# Screening crystals of space group Cmcm for a target band gap on the k-point mesh

Among 11 crystals of space group Cmcm, we look for a band gap on the k-point mesh of 1.1 eV. Anything within 0.1 eV will do. The band gap on the k-point mesh comes from PBE+U calculations in VASP 6.6.1, done for one candidate after another. Zero stands for any gap under 0.1 eV.

Below is the known mean atomic mass of each candidate.

```
candidate    mean atomic mass (u)
Cs2VF5                      51.47
FeMoO3F2                    33.97
MnI2O7                      42.07
CsNaCrO3                    42.65
EuPt2Sn3                   149.71
CsGd2Ag3Te5                128.09
Mg2VBiO6                    40.45
CsTiMnF7                    36.87
Al4NiO7                     23.22
NaVCoO4                     28.12
Mn2SbPO6                    35.86
```

We can use a trend seen in crystals of space group Cmcm. Those with a higher mean atomic mass mostly have a smaller band gap on the k-point mesh.

Candidate one is NaVCoO4, with a result of 2.6 eV.

Above the target, so the next candidate should have a higher mean atomic mass. Cs2VF5, at 51.47 u, gives 2.5 eV.

Too high, so the next pick has a higher mean atomic mass. That is CsGd2Ag3Te5, at 128.09 u, and it comes out at 1.0 eV.

That is our crystal. In total we made three runs.